Screening crystals that contain chromium by formation energy

Here the task is to find, among 12 crystals that contain chromium, a crystal whose formation energy is 0.2743 eV/atom, with a tolerance of 0.0400 eV/atom. Each candidate is calculated separately with PBEsol, running VASP. The following table gives the mean atomic mass of the candidates, which is known beforehand.

| candidate | mean atomic mass (u) |
|---|---|
| LaCrO3 (R-3c) | 48 |
| Ta3V2CrC6 (C2/m) | 64 |
| CrMoN2 (R-3m) | 44 |
| Cr3Fe2Se8 (R3m) | 69 |
| Cr3WSb4 (P2/m) | 103 |
| CrFeNi4S8 (F-43m) | 43 |
| TaCrN2 (P3m1) | 65 |
| CrNiTeS (P3m1) | 68 |
| NaCrS2 (R-3m) | 35 |
| CrNiSb (P-62m) | 77 |
| TaCr2CN2 (P3m1) | 54 |
| Cr2MoN3 (P-3m1) | 40 |

I rely on a pattern seen earlier for crystals that contain chromium: those with a higher mean atomic mass mostly show a higher formation energy.

For CrNiTeS, the first candidate, I find -0.2165 eV/atom.

That is too low, so I turn to a crystal with a higher mean atomic mass: CrNiSb, at 77 u. It gives 0.0701 eV/atom.

Too low, then. I move to Cr3WSb4, whose mean atomic mass is higher at 103 u, and get 0.2837 eV/atom.

That is within the tolerance, so this is the crystal I was looking for.